**Pressure as a means of setting the Fermi velocity of In2Au (antifluorite)**

We seek the pressure at which the Fermi velocity of In2Au (antifluorite) equals 11.55 ×10⁵ m/s to within 0.05 ×10⁵ m/s. The calculations use PBEsol as implemented in ABINIT. Runs are limited to 0, 2, 4 and 8 GPa, and no intermediate settings are available.

Starting at 0 GPa, we obtain 11.39 ×10⁵ m/s. A value that is too low at the outermost setting leaves only one direction for the search. The next run therefore used 4 GPa, and the value obtained was 11.79 ×10⁵ m/s. A linear estimate from the last two results places the target near 1.6 GPa. We therefore run at 2 GPa, the closest available setting, and obtain 11.54 ×10⁵ m/s. This agrees with the target of 11.55 ×10⁵ m/s within the tolerance, and the search ends after three runs.